Which biaxial strain in the (001) plane brings the minimum direct gap of HgI (I4/mmm) to 2.639 eV within 0.006 eV? Runs with MGGAC in VASP answer this. Before the calculations, the structures were relaxed with HSE06+D3. We can only run the calculations at -3, -2, -1 and 0 %.

The first run, at 0 %, gives 2.758 eV.

After a first run at the end of the range that came out too high, only one direction is left. −2 % gives 2.676 eV.

The linear estimate is about −2.9 %. We use −3 %, the nearest setting, and obtain 2.637 eV.

This is within the tolerance, so the search ends.